For Ge6Te3Se2S (C2/m), the pressure is sought at which the lattice parameter a equals 6.91 Å within 0.01 Å. The search uses PBE as implemented in VASP. Calculations can be run only at the following settings: 0, 1.5, 3 and 6 GPa.

The search begins at 0 GPa, where the value is 7.11 Å.

The value so far is too high. Since pressure usually shortens the lattice parameters, the next setting lies on the side this indicates, and 1.5 GPa gives 7.05 Å.

Fitting a straight line to the last two results puts the target at roughly 5.0 GPa. The closest setting that can be used is 6 GPa, and it gives 6.91 Å.

The search therefore stops at 6 GPa, where the value of 6.91 Å meets the target of 6.91 Å. In all, three runs were needed.